The aim is to find the share of As replaced by P at which Al2SbAs (P3m1) has a density of 3.47 g/cm³ (tolerance 0.03 g/cm³). Calculations were run with PBEsol in VASP 6.6.1. The available settings are limited to 0, 33.3, 66.7 and 100 %.

Run 1 is at 66.7 % and gives 3.67 g/cm³. The value is above the target. With only one point the direction is unclear, so 33.3 % is tried next, giving 3.84 g/cm³.

As the step went in the wrong direction, 100 % is tried instead, with a result of 3.49 g/cm³. As this is close enough to the target of 3.47 g/cm³, no further runs were needed.